**Target volume per atom for RhIr3O8 (Cmmm): a search over biaxial strain in the (001) plane**

The aim of this search is to find the biaxial strain in the (001) plane at which the volume per atom of RhIr3O8 (Cmmm) reaches 10.46 Å³, within 0.02 Å³. Each setting is checked by a calculation with LDA in VASP. Calculations are limited to a fixed set of settings, namely -1, 0, +1 and +2 %.

A first calculation at 0 % yields 10.33 Å³.

It is known that stretching a crystal usually gives it more volume. With the value so far too low, the workflow continues on the side this indicates and calculates +1 %, which yields 10.46 Å³. The result is within the tolerance, so the workflow accepts it and stops the search.